The question was which pressure brings the minimum direct gap of Sc2GeTe3Se (Imm2) to 0.515 eV, give or take 0.004 eV. I answered it with r2SCAN runs in VASP 6.6.1. We can only run it at 0, 0.5, 1 and 1.5 GPa.

At 0 GPa, the result was 0.597 eV. The value from the first run was too high, and that run already used an extreme setting. So the search can only go one way. 0.5 GPa comes next and gives 0.553 eV.

A linear estimate from the last two runs puts the target near 0.93 GPa. I used 1 GPa, the closest setting available. The result was 0.526 eV. The step helped but fell short. So I went further, to 1.5 GPa. That gave 0.505 eV. No setting hits the target. 1 GPa and 1.5 GPa sit next to each other, and 0.515 eV falls between their results. Neither is close enough. The best is 1.5 GPa at 0.505 eV. Linear interpolation puts the target at about 1.26 GPa.